### Finding the biaxial strain in the (0001) plane at which Na2LiF3 (P-3m1) reaches a set minimum optical phonon frequency

I want the biaxial strain in the (0001) plane that brings the minimum optical phonon frequency of Na2LiF3 (P-3m1) to 132.57 cm⁻¹, within 1.00 cm⁻¹, and I find it through PET-OMAD-S calculations in UPET. Calculations can be run at -2, -1, 0, +1 and +2 %, but not at values in between or beyond these.

My first run is at -1 % and gives 130.33 cm⁻¹. The value is below the target. With a single run I cannot tell which direction raises it, so I try 0 % next and get 126.71 cm⁻¹. A straight line through the last two runs reaches the target at about -1.6 %. The nearest available setting is -2 %, which gives 133.14 cm⁻¹. That is within the tolerance, so the search stops here.

The table below lists every run described above, in the order I made them.

```
strain (%),min. optical phonon at Γ (cm⁻¹)
-1,130.33
0,126.71
-2,133.14
```